For MoSi2 (I4/mmm), the question is which biaxial strain in the (110) plane brings the volume per atom to 13.71 Å³, within 0.02 Å³. This is answered by calculations with CHGNet 0.3.0 in the chgnet package. Runs are limited to -2, -1, 0, +1 and +2 %, and no intermediate settings are available.

A first calculation is made at 0 % and gives 13.59 Å³.

So far the value is too low. It is known that stretching a crystal usually gives it more volume. The search therefore moves to +1 %, which gives 13.71 Å³.

This lies within the tolerance, and the search is complete after two runs in total.